Selection of a crystal with a chosen elastic constant C11 from crystals that contain mercury

This search runs through 10 crystals that contain mercury to find an elastic constant C11 of 58 GPa, allowing 2 GPa. Calculations with PBEsol in GPAW are done for one crystal at a time. The table lists the mean nearest-neighbour distance of each candidate, taken from earlier calculations.

```
candidate             mean nearest-neighbour distance (Å)
Al2HgS4 (I-4)                                      2.3070
GaCuHg2S4 (I-4)                                    2.3500
GaCuHg2Te4 (I-4)                                   2.6243
MgBeHg2Te4 (P3m1)                                  2.6673
Cd2HgTeS2 (P3m1)                                   2.5748
BaHg (CsCl type)                                   3.5578
GaCuHg2Se4 (I-4)                                   2.4636
ZnHgS2 (P3m1)                                      2.3779
Hg3Bi (Fm-3m)                                      3.1937
Hg2Sn (antifluorite)                               2.9842
```

Among crystals that contain mercury, a larger mean nearest-neighbour distance has mostly gone with a lower elastic constant C11 in earlier results. The choice of candidates follows this. The search starts with Cd2HgTeS2, which gives 77 GPa. Since the value is too high, the search moves to a larger mean nearest-neighbour distance. Hg2Sn, with 2.9842 Å, gives 48 GPa. The value lies below the target. Next comes MgBeHg2Te4, which has a smaller mean nearest-neighbour distance, namely 2.6673 Å, and gives 60 GPa. The search is complete. This crystal is the one that was looked for.